We searched 11 crystals of three elements for one with a maximum zone-centre phonon frequency without LO shift of 374 cm⁻¹, within 30 cm⁻¹. Each candidate was calculated in turn with PBEsol in Quantum ESPRESSO.

Earlier calculations provide the bulk modulus for all candidates. The table lists them.

| candidate | structure | bulk modulus (GPa) |
|---|---|---|
| Hf5GeN8 | Pm | 130.02 |
| AuIrTe2 | R-3m | 89.01 |
| Ti2RuMo | P4/mmm | 210.05 |
| Hf2TiC3 | Immm | 253.16 |
| CuPN2 | I-42d | 228.93 |
| Mg3ZnS4 | Pm-3m | 80.25 |
| ZrCoSb | half-Heusler | 151.73 |
| Ba2NCl | R-3m | 46.04 |
| TiTaC2 | R-3m | 302.98 |
| HfSiO4 | Cmmm | 256.57 |
| Sr2AuP | Heusler | 50.85 |

The choice of candidates followed a trend from earlier results for crystals of three elements. In these, the bulk modulus and the maximum zone-centre phonon frequency without LO shift mostly rise together. The first candidate is HfSiO4. Its maximum zone-centre phonon frequency without LO shift is 850 cm⁻¹. To lower the result, we chose Hf5GeN8, whose bulk modulus is lower (130.02 GPa). This gives 873 cm⁻¹. Hf5GeN8 does not follow the rule of thumb, since its result lies further from the target. The bulk modulus is not the only factor. To lower the result, we chose Ba2NCl, whose bulk modulus is lower (46.04 GPa). This gives 361 cm⁻¹. The result lies within the tolerance. This crystal is the one sought for a target of 374 cm⁻¹, found after three runs.